Using PBEsol in VASP, I looked for the pressure that brings the lattice parameter b of KLaHf2O6 (Amm2) to 5.7164 Å, to within 0.0040 Å. I should say that runs are possible at 0, 2.5, 5 and 7.5 GPa and at nothing in between.

Starting at 0 GPa, the result was 5.7460 Å.

Up to now the value is too high. It is known that pressure usually shortens the lattice parameters. Following that, the search moves on to 2.5 GPa, where the result is 5.7183 Å.

That meets the target within the tolerance, so there was no need to go further. In all, the search used two runs.